Which biaxial strain in the (001) plane gives Si2N2O (Cmc2_1) a density of 2.70 g/cm³? The tolerance is 0.01 g/cm³. Runs with SevenNet-l3i5+D3(BJ) in SevenNet settle this. Runs are available only at the following settings: 0, +1, +2 and +3 %.

Starting at +1 % gives a value of 2.75 g/cm³. It is known that stretching a crystal usually lowers its density. The value reached so far is too high. The next run therefore uses +2 %. Its result is 2.70 g/cm³. The result matches the target of 2.70 g/cm³ within the tolerance. The search stops after two runs.